The question here is which biaxial strain in the (0001) plane sets the band gap of LiO (P6_3/mmc) to 1.984 eV, within 0.005 eV, and we answer it with PBEsol calculations in CP2K. Calculations are possible at -1.5, -0.75, 0, +0.75 and +1.5 % and at no intermediate or further settings.

The first run, at 0 %, gives 1.974 eV.
To find the direction from a value that is too low, we add a run at -1.5 %, which yields 1.917 eV.
We reverse direction and run at +1.5 %, since the last step leads away from the target. This yields 2.019 eV.
From a linear estimate through the last two runs, the target lies at about +0.47 %. The closest setting we can use is +0.75 %, which gives 1.998 eV.
Neither 0 % nor +0.75 % gives a result within the tolerance, although the target of 1.984 eV lies between them and no setting exists in between. The nearest result belongs to 0 %, with 1.974 eV, and a straight line through both results meets the target at approximately +0.31 %.